This section determines the pressure that brings the band gap of Na2PtO6 (R-3) to 1.04 eV, to within 0.01 eV, using PBE as implemented in Quantum ESPRESSO. Calculations are available only at the settings 0, 1.5, 3 and 6 GPa.

The initial run is made at 0 GPa and gives 0.96 eV.

The result of the first run, made at an end of the range, is too low. Only settings on one side are left, and 1.5 GPa comes next, giving 1.04 eV. Since this value is within the tolerance of the target value, no further runs are needed.